# Selecting by maximum zone-centre phonon frequency without LO shift among crystals with the fluorite structure that contain hydrogen

Among 10 crystals with the fluorite structure that contain hydrogen, I wanted to find one with a maximum zone-centre phonon frequency without LO shift of 880.2 cm⁻¹, allowing 20.0 cm⁻¹. Rather than calculating all of them, I computed the maximum zone-centre phonon frequency without LO shift with r2SCAN in VASP for one candidate after another. Earlier calculations provide the mean nearest-neighbour distance of every candidate, and I collect them here.

```
candidate  mean nearest-neighbour distance (Å)
TiH2                                      1.91
ScH2                                      2.07
BaH2                                      2.74
LaH2                                      2.45
SmH2                                      2.40
YH2                                       2.25
SrH2                                      2.54
ZrH2                                      2.08
ErH2                                      2.23
TaH2                                      1.96
```

To choose among the candidates, I rely on a trend seen in earlier results for crystals with the fluorite structure that contain hydrogen: where the mean nearest-neighbour distance is larger, the maximum zone-centre phonon frequency without LO shift is mostly lower. The search starts with ErH2. Its maximum zone-centre phonon frequency without LO shift is 1157.0 cm⁻¹. The result is above the target. Moving to a larger mean nearest-neighbour distance, I took SrH2, at 2.54 Å, which gives 884.2 cm⁻¹. This is the crystal I was looking for, so the search ends here, after two runs.